### On the pressure required for a prescribed lattice parameter a of GaAgRe2 (P4/mmm)

This study seeks the pressure that brings the lattice parameter a of GaAgRe2 (P4/mmm) to 2.954 Å, within 0.002 Å, by means of PBEsol calculations with Quantum ESPRESSO. Calculations could be carried out only at 0, 2, 4 and 8 GPa.

The first run, at 0 GPa, gives 2.986 Å.
The current value is too high. As pressure usually shortens the lattice parameters, the appropriate next setting is 4 GPa, for which the calculation returned 2.968 Å.
From a linear estimate through the last two points, the target is expected near 7.1 GPa. We therefore run at 8 GPa, the closest available setting, and obtain 2.954 Å.
The value thus meets the target of 2.954 Å within the stated tolerance, and the search ends here after three runs.